This section looks for a basal-plane lattice thermal conductivity at 300 K of 22.7 W/(m K) among 8 crystals of space group R3m, with a tolerance of 3.0 W/(m K). Calculations use r2SCAN in VASP and are done one by one.

For each candidate, the mean atomic mass is known in advance. The values are:

```
candidate   mean atomic mass (u)
AlInAsP                    61.92
ZnCdSeS                    72.21
Si7Ge                      33.65
MgZn2S3                    41.87
AlSiP                      28.68
Al4CdAs4Te                 64.76
InSiP                      57.96
Si7Sn                      39.41
```

The choice is guided by earlier results for crystals of space group R3m. In these, the basal-plane lattice thermal conductivity at 300 K is mostly lower where the mean atomic mass is higher. The first candidate is ZnCdSeS. Its basal-plane lattice thermal conductivity at 300 K comes out at 10.7 W/(m K). The value is below the target, so we pick a lower mean atomic mass. Al4CdAs4Te has 64.76 u and gives 16.7 W/(m K). The linear estimate for the mean atomic mass is about 57.31 u. InSiP comes closest among the remaining candidates, at 57.96 u. Result: 42.2 W/(m K). Linear estimate: a mean atomic mass of about 63.16 u. Nearest candidate left: AlInAsP, with 61.92 u. Result: 41.2 W/(m K). The search ends without a match. Based on the results so far and the search rule, the wanted crystal should have a mean atomic mass between 61.92 u and 64.76 u. No untried candidate falls in that range. The closest result was for Al4CdAs4Te, at 16.7 W/(m K).